**A target electron affinity among films with (11-20) faces**

Goal: among 14 films with (11-20) faces, one with an electron affinity of 4.10 eV, within 0.10 eV. The electron affinity is calculated per candidate with PBEsol in GPAW 26.7.0.

The following table gives the band gap of the candidates, taken from earlier calculations.

| candidate | crystal structure | film | band gap (eV) |
|---|---|---|---|
| GaAlAs2(11-20) | P3m1 | 10.0 Å | 1.3 |
| HgTe(11-20) | wurtzite | 6.9 Å | 1.2 |
| Cd2HgTe2Se(11-20) | P3m1 | 4.5 Å | 1.7 |
| B3AsP2(11-20) | P3m1 | 8.1 Å | 0.4 |
| Al2GaAs3(11-20) | P3m1 | 4.0 Å | 1.7 |
| AlInTeC(11-20) | R3m | 5.8 Å | 0.4 |
| RbLaS2(11-20) | R-3m | 8.5 Å | 2.5 |
| CdHgS2(11-20) | – | 8 Å, S at the surface | 1.4 |
| YNbSN2(11-20) | P-6m2 | 5.5 Å | 1.1 |
| NaTlF2(11-20) | R-3m | 5.2 Å | 2.4 |
| AlInAs2(11-20) | P3m1 | 4.1 Å | 1.9 |
| TiSi3C4(11-20) | P3m1 | 7.8 Å | 0.7 |
| MgS2(11-20) | R-3m | 5.9 Å | 1.0 |
| KScO2(11-20) | R-3m | 4.8 Å | 2.3 |

Within films with (11-20) faces, earlier results show that the electron affinity is mostly smaller when the band gap is larger. Candidates are chosen with this in mind. The first candidate is KScO2(11-20). Its electron affinity comes out as 1.39 eV. We need a higher value and therefore a smaller band gap. The next candidate, B3AsP2(11-20) (0.4 eV), yields 5.08 eV. Drawing a straight line through the last two results gives a band gap of about 0.9 eV for the target. Next, then, is MgS2(11-20) (1.0 eV), with 3.77 eV. The last two results, joined by a straight line, point to a band gap near 0.8 eV. Running TiSi3C4(11-20), whose band gap of 0.7 eV is the nearest among those left, gives 4.15 eV. The result matches the target of 4.10 eV, so this is the crystal sought. The search ends after four runs.